Which of 8 crystals of space group I4_1/amd has a mean nearest-neighbour distance of 1.718 Å within 0.020 Å? Mean nearest-neighbour distance is calculated one candidate at a time with SG4 in VASP 6.6.1. Already known mean atomic mass per candidate:

```json
[
  {"candidate": "SnO2", "mean atomic mass (u)": 50.2},
  {"candidate": "Al2Cu", "mean atomic mass (u)": 39.2},
  {"candidate": "HfCdN2", "mean atomic mass (u)": 79.7},
  {"candidate": "Sn", "mean atomic mass (u)": 118.7},
  {"candidate": "Al2Co", "mean atomic mass (u)": 37.6},
  {"candidate": "Al2Ni", "mean atomic mass (u)": 37.6},
  {"candidate": "Al2Ir", "mean atomic mass (u)": 82.1},
  {"candidate": "ZrSiO4", "mean atomic mass (u)": 30.6}
]
```

The search is guided by earlier results for crystals of space group I4_1/amd: where the mean atomic mass is higher, the mean nearest-neighbour distance is mostly larger as well. Candidate 1 is Al2Cu, with a mean nearest-neighbour distance of 2.579 Å. The value is above the target, so the next candidate has a lower mean atomic mass. This is ZrSiO4 (30.6 u), which gives 1.713 Å. Match found after two runs: this crystal meets 1.718 Å within tolerance.